This part of the work searches over biaxial strain in the (0001) plane for AlBPN (P3m1) until its band gap matches 0.9 eV to within 0.1 eV, using PBE calculations in CP2K. Only -3, -2, -1 and 0 % are open to us as settings for the runs.

At 0 %, the starting point, the result is 1.4 eV. A value that is too high from the very end of the range narrows things down to one side. Our next run therefore used -2 %, and it returned 1.1 eV. From the last two points, a straight line hits the target at roughly -3.3 %. The closest setting on offer is -3 %, with a result of 0.9 eV. That is within the tolerance, so the search ends here after three runs.